**Searching among crystals that contain thallium for a crystal with a prescribed minimum direct gap**

The aim of this numerical experiment is to find, among 11 crystals that contain thallium, one whose minimum direct gap is 3.5 eV within 0.1 eV. The minimum direct gap is calculated with PBEsol in GPAW, one candidate at a time.

The following table lists the formation energy of each candidate, as known from earlier calculations.

| candidate | structure | formation energy (eV/atom) |
|---|---|---|
| NaTlSe2 | R-3m | -0.52 |
| Tl3AsSe3 | R3m | -0.25 |
| KAl2TlH8 | Cmmm | -0.04 |
| TlAgI2 | P4/mmm | -0.34 |
| ScZr2TlO6 | Amm2 | -2.80 |
| CaScTlN2 | R3m | -0.90 |
| LaTlAsCl | R3m | -1.26 |
| CsTiTlF6 | P3m1 | -2.99 |
| Tl2IBr | P4/mmm | -0.79 |
| NaTlS2 | R-3m | -0.58 |
| InTlI2 | P4/mmm | -0.63 |

The choice of candidate follows a trend seen in earlier results for crystals that contain thallium: where the formation energy is higher, the minimum direct gap is mostly smaller.

The calculation for Tl2IBr, the first candidate, yields 1.4 eV. This is too low, so the next candidate should have a lower formation energy. We choose ScZr2TlO6, whose formation energy is -2.80 eV/atom, and obtain 3.5 eV. The crystal therefore matches the target within the tolerance and is the one the search was looking for.